Screening crystals of space group Pmm2 that contain selenium for a chosen effective hole mass

The search covers 16 crystals of space group Pmm2 that contain selenium, looking for an effective hole mass of 0.339 mₑ within 0.040 mₑ, and each candidate is calculated individually with r2SCAN in VASP 6.6.1. Here are the values of band gap for the candidates, all from earlier calculations:

```
candidate    band gap (eV)
CdPbTeSe              0.74
Pb4Te2SeS             0.70
Cd4Te3Se              0.98
MgCdSeS               2.16
Zn2Cd4Te5Se           1.14
GaCuSeS               0.53
Zn8Te7Se              1.53
Rb2Li2SeS             3.14
MnCd3Se4              1.21
Cd3HgSe2S2            0.72
ScCuSeS               1.35
Mg8Te7Se              2.82
BeCdSeS               2.03
MgCdTeSe              1.68
MgHgTeSe              0.81
Zn4Te2SeS             1.44
```

For crystals of space group Pmm2 that contain selenium, earlier results show that the effective hole mass is mostly larger where the band gap is larger, so the search follows that trend.

The search begins with Pb4Te2SeS, for which the effective hole mass is 0.125 mₑ.

The value falls short, so the next choice is MnCd3Se4, whose band gap of 1.21 eV is larger. Its result is 0.347 mₑ.

This is the crystal we were looking for, so the search stops here.